### Finding the biaxial strain in its plane that gives WS2 (single layer) a chosen electron affinity

We seek the biaxial strain in its plane at which WS2 (single layer) has an electron affinity of 4.047 eV, within 0.030 eV. The calculations use WC in SIESTA. We can run the calculation at -0.8, 0, +0.8 and +1.6 %, and at no other setting.

First run: at 0 %, the value is 3.800 eV. The value lies below the target. The direction is not yet known. So we try -0.8 %, which gives 3.734 eV. The last step went the wrong way. So the next run is at +0.8 %, on the other side. It gives 3.954 eV. A linear estimate puts the target at about +1.48 %. The closest setting we can use is +1.6 %. This yields 4.103 eV. The settings +0.8 % and +1.6 % are neighbours. The target 4.047 eV lies between their results. Neither result is within the tolerance. The closest is +1.6 %, with 4.103 eV. A straight line between the two results reaches the target at about +1.30 %.